Our goal here is a minimum direct gap of 1.78 eV for MgZnBrN (R3m), within 0.01 eV. We vary the pressure and calculate each setting with r2SCAN+rVV10 in VASP. The runs are limited to 0, 0.5, 1 and 1.5 GPa, and nothing in between.

We begin with 0 GPa, which gives 1.72 eV. Starting at an end of the range, we get a value that is too low. That leaves one direction to search in. 0.5 GPa comes next and gives 1.75 eV. The linear estimate from the last two runs puts the target at about 1.00 GPa. So we go to 1 GPa, the nearest setting we have, which gives 1.79 eV. That is within the tolerance, so we stop here after three runs.

Let's put every run in one table, in the order we made them.

```
pressure (GPa)  minimum direct gap (eV)
0                                  1.72
0.5                                1.75
1                                  1.79
```